The question is which of 11 crystals that contain thallium has a band gap of 0.939 eV to within 0.100 eV. The band gap is obtained candidate by candidate from mBJ calculations in VASP 6.6.1. Before these calculations, the structures were relaxed with r2SCAN, which is not the method used for the values themselves. What we know beforehand is the mean atomic mass of every candidate, listed here:

| candidate | structure | mean atomic mass (u) |
|---|---|---|
| Tl2SnCl6 | Fm-3m | 82 |
| TlO | I4/mmm | 110 |
| InTlTe2 | I4/mcm | 144 |
| LaTlS2 | R-3m | 102 |
| TlS | I4/mcm | 118 |
| TlAgTe | Pnma | 147 |
| Tl2CO3 | C2/m | 78 |
| TlTe | I4/mcm | 166 |
| CsTlCl3 | Fm-3m | 89 |
| InTlS2 | I222 | 96 |
| TlBiS2 | R-3m | 119 |

Since earlier results for crystals that contain thallium show that a higher mean atomic mass mostly comes with a smaller band gap, we choose the next candidate with this in mind. We start with CsTlCl3 and obtain a band gap of 1.504 eV. That is too high, so the next candidate should have a higher mean atomic mass: InTlS2, with 96 u, which gives 0.992 eV. The search is thus finished after two runs, since this crystal is the one we set out to find.